Which biaxial strain in the (001) plane gives HfNbGe4 (F222) the wanted density

At which biaxial strain in the (001) plane does the density of HfNbGe4 (F222) reach 8.84 g/cm³, within 0.04 g/cm³? We answer this with PET-MAD-S 1.6 calculations in UPET. The choice of settings is limited to -3, -1.5, 0, +1.5 and +3 %.

We start at 0 % and obtain 9.27 g/cm³. So far the result is too high. We know that stretching a crystal usually lowers its density. This points to +1.5 % as the next setting, which gives 9.06 g/cm³. A straight line through the last two runs reaches the target at about +3.1 %. The nearest available setting is +3 %, which gives 8.86 g/cm³. This falls within the tolerance. The search is complete after three runs.

Below, the runs described above are listed in the order they were made.

```
strain (%),density (g/cm³)
0,9.27
1.5,9.06
3,8.86
```